The aim is a uniaxial stress of 2.24 GPa for FeNi (Fmmm), within 0.20 GPa. The strain along [100] under uniaxial stress required is searched for with SevenNet-0 in SevenNet. No settings other than -2, -1, +1 and +2 % were considered in the runs.

The search is started at −1 %, which gives −1.32 GPa. The result is too low, and more stretching needs more tensile stress. The next setting is therefore +1 %, for which 1.21 GPa is obtained. Linear estimation from the last two results gives about +1.8 %. At +2 %, the nearest setting available, 2.24 GPa is obtained. The target is thus met within the tolerance after three runs.